We want the volume per atom of Ga2SeS (P6_3mc) to come to 22.835 Å³, within 0.030 Å³, by changing the biaxial strain in the (0001) plane. Calculations with PBE+D3(BJ) in VASP show when it does. Only the settings -1.5, -1, -0.5 and 0 % are available for runs.

We start at 0 % and get 22.987 Å³.

Because stretching a crystal usually gives it more volume, a value that is too high points to -1 %. That run gives 22.639 Å³.

From the last two runs, a linear estimate puts the target at about -0.44 %. At -0.5 %, the nearest available setting, the result is 22.815 Å³.

This is within the tolerance, so the search stops here.

All runs described so far are collected in the following table in the order of calculation.

```
strain (%)  volume per atom (Å³)
0                         22.987
-1                        22.639
-0.5                      22.815
```